We look for an elastic constant C33 of 133 GPa, within 10 GPa, among 15 crystals of space group I4/mmm. The elastic constant C33 is calculated with PBE in VASP, one candidate at a time.

Earlier calculations give the mean nearest-neighbour distance of each candidate. Here they are.

\begin{tabular}{lr}
\hline
candidate & mean nearest-neighbour distance (Å) \\
\hline
VNi2 & 2.4749 \\
Pb3SeS2 & 2.9950 \\
Mg5Zn2O7 & 2.1249 \\
Sc3In2N5 & 2.2531 \\
Al2Co & 2.5058 \\
HfTa2C3 & 2.2420 \\
Ba2TiO4 & 2.2340 \\
TiAl2Co2 & 2.5303 \\
Sc2InN3 & 2.2378 \\
Ba2HfO4 & 2.2706 \\
Cs5Ca2As3 & 3.5091 \\
Na4MgTe2Br2 & 2.8707 \\
Ti2Zn & 2.7745 \\
Ni2Pd & 2.5157 \\
VAl3 & 2.6639 \\
\hline
\end{tabular}

Among crystals of space group I4/mmm, a larger mean nearest-neighbour distance mostly goes with a lower elastic constant C33, according to earlier results. That helps us pick the next candidate.

Our first calculation is for Mg5Zn2O7. It gives 259 GPa. That is too high. So next we pick a crystal with a larger mean nearest-neighbour distance: VNi2, at 2.4749 Å. It gives 352 GPa. VNi2 moved us away from the target. The mean nearest-neighbour distance alone does not decide the result. The search continues. We are above the target. So we look for a larger mean nearest-neighbour distance. Pb3SeS2, at 2.9950 Å, gives 121 GPa. From the last two results, a straight line points to a mean nearest-neighbour distance of roughly 2.9680 Å. We take Na4MgTe2Br2, with 2.8707 Å, as the closest. It gives 28 GPa. This is further from the target than before, even though Na4MgTe2Br2 was chosen by the rule of thumb. Clearly the mean nearest-neighbour distance is not the only thing that matters. We keep going. We are below the target. So we look for a smaller mean nearest-neighbour distance. VAl3, at 2.6639 Å, gives 261 GPa. A straight line through the last two results puts the target at a mean nearest-neighbour distance of about 2.7775 Å. Of the crystals left, Ti2Zn comes nearest, at 2.7745 Å. It gives 127 GPa. The search is over after six runs: this crystal is the one we were looking for.